Among 10 crystals of space group Cmmm that contain iridium, we seek one with a formation energy of -0.655 eV/atom to within 0.060 eV/atom, calculating the formation energy with LDA in SIESTA for one candidate at a time.

The candidates are listed below together with their mean nearest-neighbour distance, as obtained in earlier calculations.

```
candidate	mean nearest-neighbour distance (Å)
Co2IrSn3	2.6099
Al4NiAgIr2	2.5474
Al7Ir	2.7141
Al4CoNiIr2	2.4810
Al4NiIr2Ru	2.5184
Al4NiCuIr2	2.5054
Ir3O8	1.8827
IrWO4	1.9508
TiIrO4	1.9529
IrRuO4	1.9285
```

Earlier results for crystals of space group Cmmm that contain iridium indicate that those with a larger mean nearest-neighbour distance mostly also have a higher formation energy, and this trend guides the choice of candidates.

Co2IrSn3 is calculated first and gives -0.123 eV/atom. With the value too high, a smaller mean nearest-neighbour distance is sought, and Al4CoNiIr2 (2.4810 Å) is selected. It returns -0.816 eV/atom. A linear estimate from the last two results suggests that the target corresponds to a mean nearest-neighbour distance near 2.5109 Å. The nearest remaining candidate is Al4NiCuIr2, with 2.5054 Å, which yields -0.705 eV/atom. The target is reproduced within the tolerance, and this crystal is accordingly selected.